**Finding the biaxial strain in the (0001) plane that gives Al2Ga2Sb3P (P3m1) a desired mean nearest-neighbour distance**

We want to find the biaxial strain in the (0001) plane at which Al2Ga2Sb3P (P3m1) has a mean nearest-neighbour distance of 2.5512 Å, to within 0.0040 Å, using PET-OMat-S calculations in UPET. Calculations are available only at the following settings: -3, -1.5, 0, +1.5 and +3 %.

We begin at 0 % and obtain 2.5723 Å. With the result too high, we can rely on a simple physical fact: stretching a crystal usually moves its atoms apart. The setting that this suggests next is −3 %, and it gives 2.5361 Å. Drawing a straight line through the two most recent results, the target lies at roughly −1.7 %. At the nearest setting, −1.5 %, the result is 2.5535 Å. This is within the tolerance, so the search ends here after three runs.